**PHF2 (P2_12_12_1): setting the band gap by pressure**

For PHF2 (P2_12_12_1), the band gap depends on pressure. Which value gives 2.987 eV, within 0.040 eV? rev-vdW-DF2 calculations in VASP 6.6.1 decide. For this search, the available settings are 0, 1.5, 3 and 6 GPa. Values in between cannot be calculated.

The first run, at 3 GPa, gives 2.785 eV. Below target. To learn which way to move, a second run is made at 1.5 GPa. It gives 3.006 eV. This is within the tolerance. The search ends. Exactly 2.987 eV lies at about 1.63 GPa, interpolated between runs.